## Share of Sr replaced by Mg required for a target lattice parameter a in SrO (rock salt)

Calculations with rigid-ion Morse in LAMMPS 22 Jul 2025 are used to find the share of Sr replaced by Mg at which SrO (rock salt) has a lattice parameter a of 5.140 Å, within 0.050 Å. Only the settings 0, 25, 50, 75 and 100 % are available for runs.

A first run is made at 75 % and gives 4.576 Å. The value falls short of the target. Since the direction is not known from a single run, a second run is made at 100 %, giving 4.240 Å.

A straight line through the last two runs reaches the target at about 33 %. The nearest available setting, 25 %, gives 5.001 Å. By linear estimate, the target should be reached at about 11 %. The next run is therefore made at 0 %, which gives 5.145 Å. This is within the tolerance, and the search ends after four runs.